The volume per atom of Na2S (antifluorite) is to be brought to 21.6 Å³ (tolerance 0.2 Å³) by varying the pressure. Each run uses PET-MAD-S 1.6 in UPET. Runs can be set up at 0, 2, 4 and 8 GPa. Intermediate settings are not possible.

Initial setting 0 GPa. Result: 23.0 Å³. With the value too high, 2 GPa is taken next, since pressure lowers the volume per atom. Obtained: 21.6 Å³. The target was 21.6 Å³, and this result is within tolerance. Done.